### Screening crystals that contain silicon for electronic permittivity

Given 8 crystals that contain silicon, we look for one whose electronic permittivity equals 3.56 within 0.10, calculating candidates one by one with AK13 in VASP 6.6.1. Structural relaxation was carried out separately, with r2SCAN, prior to these calculations.

The table lists the band gap of every candidate, taken from earlier calculations.

| candidate | structure | band gap (eV) |
|---|---|---|
| CdSiO3 | R-3 | 3.561 |
| LiCdAgSiS4 | I-4 | 3.087 |
| Mg2SiGeP4 | I-4 | 2.341 |
| MgSiAsP | I2_12_12_1 | 2.477 |
| NaCdAgSiS4 | I-4 | 3.018 |
| SiC | zinc blende | 2.189 |
| CdCuAgSiS4 | I-4 | 1.969 |
| CdCu2SiSeS3 | Cm | 1.814 |

In earlier results for crystals that contain silicon, crystals with a larger band gap mostly have a lower electronic permittivity. This rule, which applies to crystals that contain silicon, directs the search.

A first calculation, for Mg2SiGeP4, yields an electronic permittivity of 6.69. The value exceeds the target, so the choice moves to a larger band gap. CdSiO3 (3.561 eV) gives 3.57. This crystal is the one sought, and the search ends.